This section determines the biaxial strain in the (11-20) plane for which Ga5InN6 (R3) attains a band gap of 1.293 eV, to within 0.010 eV, using PBE calculations in Quantum ESPRESSO. The calculations are possible at the settings -0.8, 0, +0.8 and +1.6 % and at no others.

The initial run is made at 0 % and gives 1.245 eV. Because the result is too low and a single run cannot reveal the direction to take, a further calculation follows at +0.8 %. It gives 1.128 eV. The last step went in the wrong direction, so the next run is made on the other side, at -0.8 %. It gives 1.289 eV. With this result the target of 1.293 eV is met within the tolerance, and the search ends.

The table below lists all of the runs described above, in the order in which they were carried out.

| strain (%) | band gap (eV) |
|---|---|
| 0 | 1.245 |
| 0.8 | 1.128 |
| -0.8 | 1.289 |